We want the change in volume per atom of HfW2CN2 (P3m1) to come to -2.6 %, within 0.1 %, by changing the pressure. Calculations with r2SCAN in VASP 6.6.1 show when it does. Keep in mind that runs can be done at 3, 6, 9 and 12 GPa and nowhere in between.

A first run at 12 GPa gives -3.4 %. The first result, taken at an end of the range, was too low. That leaves settings on one side only, so we go on with 6 GPa, which yields -1.8 %. Draw a straight line through the last two results: it hits the target near 9.0 GPa. The nearest setting we can use is 9 GPa, and it gives -2.6 %. That is close enough to the target of -2.6 %, and we are done after three runs.